### Tuning the minimum direct gap of AlGa6Sb7 (Imm2) by pressure

Target: a minimum direct gap of 0.26 eV for AlGa6Sb7 (Imm2), within 0.04 eV. The setting varied is pressure, and the minimum direct gap is calculated with PBEsol using VASP. Only the following settings can be checked: 0, 1.5, 3 and 6 GPa.

A first calculation at 0 GPa returns 0.18 eV. Too low at the extreme setting means every candidate left lies on one side of it. The next run uses 1.5 GPa and returns 0.37 eV. Since the results for 0 GPa and 1.5 GPa enclose the target of 0.26 eV and both lie outside the tolerance, no available setting works. Of the two, 0 GPa is closer, giving 0.18 eV. A straight line between them meets the target near 0.6 GPa.